This section searches 9 crystals that contain indium for a longitudinal speed of sound of 4.54 km/s, with a tolerance of 0.20 km/s. We compute the longitudinal speed of sound of one candidate after another with r2SCAN in VASP. Each candidate comes with a known mean atomic mass, listed here.

<table>
<tr><th>candidate</th><th>structure</th><th>mean atomic mass (u)</th></tr>
<tr><td>InBSbN</td><td>P3m1</td><td>65</td></tr>
<tr><td>YAl2InN4</td><td>P2/m</td><td>39</td></tr>
<tr><td>In2CdSnAs3P</td><td>Cm</td><td>90</td></tr>
<tr><td>InAg3</td><td>Cu3Au type</td><td>110</td></tr>
<tr><td>Ga2InAs2P</td><td>Imm2</td><td>73</td></tr>
<tr><td>AlGaInSb3</td><td>P6_3mc</td><td>96</td></tr>
<tr><td>Sc3InN4</td><td>R-3m</td><td>38</td></tr>
<tr><td>In2CdSnAsP3</td><td>Cm</td><td>79</td></tr>
<tr><td>CaIn3</td><td>Cu3Au type</td><td>96</td></tr>
</table>

The choice of the next candidate follows a trend seen in earlier results for crystals that contain indium: a higher mean atomic mass mostly comes with a lower longitudinal speed of sound.

For Ga2InAs2P, our first candidate, the calculation yields 5.02 km/s.

We are above the target and move to In2CdSnAsP3, whose mean atomic mass of 79 u is higher. This gives 4.63 km/s.

The result meets the target of 4.54 km/s, so this crystal is the one sought.